Which of these 11 crystals that contain sulfur has a minimum direct gap of 2.466 eV, within 0.060 eV? The minimum direct gap is calculated with HSE06 in VASP, one candidate at a time. The crystal structures were relaxed with rVV10 before these calculations. For each candidate, the mean atomic mass is already available:

<table>
<tr><th>candidate</th><th>structure</th><th>mean atomic mass (u)</th></tr>
<tr><td>W4TeS7</td><td>P3m1</td><td>90.62</td></tr>
<tr><td>AlGaS2Br2</td><td>Pmm2</td><td>53.44</td></tr>
<tr><td>ZnPbS2</td><td>P3m1</td><td>84.17</td></tr>
<tr><td>Ge4Sn4Te9S3</td><td>P1</td><td>100.50</td></tr>
<tr><td>GeSb2Te2S2</td><td>R3m</td><td>90.78</td></tr>
<tr><td>Pb4TeSeS2</td><td>Pm</td><td>137.44</td></tr>
<tr><td>Pb2SeS</td><td>P4/nmm</td><td>131.36</td></tr>
<tr><td>SnS</td><td>Pnma</td><td>75.38</td></tr>
<tr><td>PbSb2Te2S2</td><td>R-3m</td><td>110.01</td></tr>
<tr><td>CdSn5S6</td><td>Pm</td><td>74.86</td></tr>
<tr><td>PbAs2Te2S2</td><td>R-3m</td><td>96.62</td></tr>
</table>

Since earlier results for crystals that contain sulfur show a higher mean atomic mass mostly going with a smaller minimum direct gap, the search follows that pattern when choosing candidates.

First up is Pb2SeS. Its minimum direct gap comes out at 0.902 eV. Since that is too low, we pick CdSn5S6, whose mean atomic mass is lower at 74.86 u. Its result is 1.308 eV. Too low. We move to a lower mean atomic mass and try AlGaS2Br2 (53.44 u), which gives 2.451 eV. That fits, so the search stops with this crystal.